Tuning the change in volume per atom of Cu3Au (Cu3Au type) by pressure

This study addressed the pressure required for a change in volume per atom of -3.312 % in Cu3Au (Cu3Au type), within 0.200 %. The change in volume per atom was calculated with EAM using LAMMPS. Only the settings 4, 8, 12 and 16 GPa were available for the calculations.

The search began at 4 GPa, which gave -1.776 %.

An extreme setting was used first, and its result was too high. This left settings on one side only. Of these, 8 GPa was calculated next, with a result of -3.288 %. With this value within the tolerance, the search ended.